Locating the biaxial strain in its plane at which Re3Te2Se2Br (single layer) attains a given band gap

For Re3Te2Se2Br (single layer), the question is which biaxial strain in its plane brings the band gap to 0.94 eV, within 0.01 eV. This is answered by calculations with PBE in GPAW 26.7.0. Runs are limited to 0, +0.5, +1 and +1.5 %, and no intermediate settings are available.

We begin at 0 %, which gives 0.90 eV.
A value that is too low at the outermost setting leaves only one direction for the search. The next run therefore used +1 %, and the value obtained was 0.98 eV.
The last two results define a straight line that meets the target at about +0.50 %. At +0.5 %, the nearest setting available, the value is 0.94 eV.
The deviation from the target is now within the tolerance. In all, three runs were made.